For ScCuS2 (P3m1), the task is to tune the pressure until the lattice parameter a is 3.6740 Å to within 0.0040 Å. The calculations were done with PBE in Quantum ESPRESSO. For reference, the setup only allows runs at 0, 1.5, 3 and 6 GPa.

I started at 0 GPa and got 3.7527 Å. As the value is too high and pressure usually shortens the lattice parameters, the search shifts to 3 GPa. That run gave 3.7119 Å. From the last two runs, a linear estimate gives about 5.8 GPa. The next run is at 6 GPa, the closest setting available, and it gives 3.6758 Å. That sits within the tolerance of the target, so no further runs are needed. Total: three runs.